Search among crystals of space group Cm that contain selenium for a crystal with the wanted band gap

Runs with PBEsol in VASP are made on 12 crystals of space group Cm that contain selenium, one candidate at a time, to find one with a band gap of 0.48 eV to within 0.08 eV. Known values of mean atomic mass for all candidates:

```
candidate      mean atomic mass (u)
Mg5PbSe3S3                    55.15
In3SbTe5Se                   118.32
Cd6Te4SeS                    107.99
Cd5PbSe4S2                    95.77
MgCd2HgSe4                    95.70
Al2Se2S                       48.79
Cd3Hg3Te5Se                  138.00
Zn6TeSe3S2                    68.41
Mg3SeS2                       36.00
Mg3Cd4Te6Se                   97.65
Ge3Sn2Se2S3                   70.94
Cd3Hg3Te3Se2S                125.98
```

Previous results suggest that, for crystals of space group Cm that contain selenium, the band gap is mostly smaller where the mean atomic mass is higher. Candidates are picked with this in mind. First up is Cd3Hg3Te5Se, which gives 0.00 eV. As the result is below the target, the next candidate should have a lower mean atomic mass. In3SbTe5Se, at 118.32 u, comes out at 0.00 eV. Too low. Moving to a lower mean atomic mass, we try Mg3Cd4Te6Se (97.65 u), which gives 1.20 eV. By a linear estimate the target sits at a mean atomic mass of about 110.05 u, so the next candidate is Cd6Te4SeS, with 107.99 u, the nearest of those left. Result: 0.51 eV. That is the one. Four runs in all.